### On the choice of pressure that gives HfTiMo2O8 (P2/m) a desired mean nearest-neighbour distance

This section follows a search for the pressure that gives HfTiMo2O8 (P2/m) a mean nearest-neighbour distance of 2.0004 Å, within 0.0010 Å, the mean nearest-neighbour distance being calculated with r2SCAN in the unnamed plane-wave code. Only the settings 0, 2.5, 5 and 7.5 GPa are open to calculation, which means that the value in question has to be located within this fixed set.

The search opens with a run at 2.5 GPa, which gives 1.9932 Å. It is known that pressure usually brings the atoms closer together. With the current value too low, this fixes the side on which the search must continue, and the run with 0 GPa returned 2.0011 Å. The value is within the tolerance, so the search stops at this point. An interpolation between the runs places the point of exactly 2.0004 Å at about 0.22 GPa.